At which thickness of a film with (11-20) faces does the ionisation energy of GaInBiAs (R3m) reach 4.45 eV, within 0.01 eV? This was determined by PBEsol calculations in the unnamed plane-wave code. Results can be obtained at 6.6, 8.8, 11 and 13.2 Å, but not at intermediate or further settings.

The value obtained at 6.6 Å, the starting point, is 4.48 eV.
The value from the first run, taken at an end of the range, was too high. Since the search cannot go further in that direction, it proceeds to 8.8 Å, where the value is 4.45 eV.
The tolerance is satisfied with this run, which concludes the search after two runs.